Tuning the volume per atom of SiGeO4 (P6_3) by pressure

Target: a volume per atom of 14.1 Å³ for SiGeO4 (P6_3), within 0.1 Å³. Variable: pressure. Method: PBE in Quantum ESPRESSO 7.5. The calculations can be done at 0, 3, 6, 9 and 12 GPa and at no other setting.

First run: 0 GPa, giving 17.0 Å³.

Because pressure lowers the volume per atom and the current value is too high, the next setting to try is 3 GPa. This yields 15.9 Å³.

A straight line through the last two runs reaches the target at about 7.9 GPa. The nearest available setting is 9 GPa. It gives 14.6 Å³.

Draw a straight line through the last two results. It meets the target at roughly 11.3 GPa. Next run: 12 GPa, giving 14.1 Å³.

That meets the tolerance, and the search stops after four runs.